**The mean nearest-neighbour distance of HfO2 (P4_2/nmc) as a function of biaxial strain in the (001) plane: work so far**

At which biaxial strain in the (001) plane does HfO2 (P4_2/nmc) reach a mean nearest-neighbour distance of 2.024 Å, within 0.002 Å? We settle this with LDA calculations done in SIESTA 5.4.2. The available settings are -3.6, -2.4, -1.2 and 0 %, and any answer must come from this list.

A first run at 0 % yields 2.049 Å. Our current value was too high. Physics helps here: stretching a crystal usually moves its atoms apart. That fixes the side of the next setting, -1.2 %, and the run there gave 2.037 Å.

The last two runs define a straight line that crosses the target at about -2.5 %. At -2.4 %, the closest setting we can use, the result is 2.025 Å. That result falls inside the tolerance, and the search ends after three runs.